Matching a target transverse speed of sound within a set of crystals that contain sodium

Which of 14 crystals that contain sodium has a transverse speed of sound of 3.635 km/s, within 0.080 km/s? We calculate the transverse speed of sound with PET-MAD-S 1.6 in UPET 0.3.1, one candidate at a time. Each candidate comes with a known mean atomic mass, shown in this table.

```
candidate       structure  mean atomic mass (u)
Na2VBiO6               R3                 40.19
NaLiCl2            P4/mmm                 25.21
NaInS2              I-42d                 50.48
NaAgBr2              P3m1                 72.67
NaSbN2              I-42d                 43.19
NaAu2         cubic Laves                138.98
Na4H3F              Pm-3m                 14.25
NaIn2            P6_3/mmc                 84.21
KNaNiF6             F-43m                 26.09
NaMgBi             P4/nmm                 85.42
Cs2NaYCl6           Fm-3m                 59.04
Na4HF3              Pm-3m                 18.75
CsRbNa2Be2F8           P3                 31.03
NaMgP              P4/nmm                 26.09
```

To choose the next candidate, we use a trend seen in earlier results for crystals that contain sodium: those with a higher mean atomic mass mostly have a lower transverse speed of sound.

The first candidate is NaAu2, and its transverse speed of sound comes out as 1.557 km/s. Too low. Next is Cs2NaYCl6, whose mean atomic mass is lower, at 59.04 u. Its result is 1.995 km/s. That is too low, so the next candidate should have a lower mean atomic mass: Na4H3F, with 14.25 u. It gives 3.687 km/s. We are within the tolerance now, so the search stops here with this crystal after three runs.